The task is to find, among 10 crystals that contain silicon, a crystal with a band gap of 1.9 eV, give or take 0.2 eV. Calculations with PBE, carried out in CP2K 2026.2, are made for one candidate after another. It should be kept in mind that the geometries come from a prior relaxation with r2SCAN. The following table gives the known mean atomic mass of each candidate.

| candidate | structure | mean atomic mass (u) |
|---|---|---|
| Zr2SiGeO8 | Pmmm | 34.26 |
| HfSiO4 | Fmmm | 45.10 |
| SnSiO4 | P2_1/c | 35.13 |
| ZrTiSi2Ge2 | C2 | 56.75 |
| HfVSi2 | R-3m | 71.40 |
| HfTi3Si4 | Pm | 54.30 |
| BaSiF6 | P2/m | 34.93 |
| SiGeO4 | P321 | 27.45 |
| Y2AlSi2 | Immm | 52.19 |
| Mo2Si3Ge | Amm2 | 58.13 |

For crystals that contain silicon, earlier results suggest that the mean atomic mass and the band gap tend to move in opposite directions: a higher mean atomic mass mostly comes with a smaller band gap. This guides the choice of candidates. Our first calculation is for Y2AlSi2, and it returns a band gap of 0.0 eV. The result falls short of the target. We therefore choose SnSiO4, with its lower mean atomic mass of 35.13 u, and the calculation gives 2.0 eV. With that, the search is over, since this crystal matches the target within the tolerance after two runs.